Which shear strain between [001] and [110] gives GaSb (zinc blende) a minimum direct gap of 0.280 eV, to within 0.007 eV? Runs with r2SCAN in the unnamed code settle the question. You can run the calculation only at 0, +1.2, +2.4 and +3.6 %.

You start at 0 % and obtain 0.414 eV.
The first value is too high, and the setting behind it already lies at the edge of the range. The remaining candidates all lie on one side, and +2.4 % comes next. It yields 0.324 eV.
A linear estimate from the last two runs points to about +3.6 %. You take the closest setting, +3.6 %, and get 0.284 eV.
That meets the target within the tolerance. The search ends here, after three runs.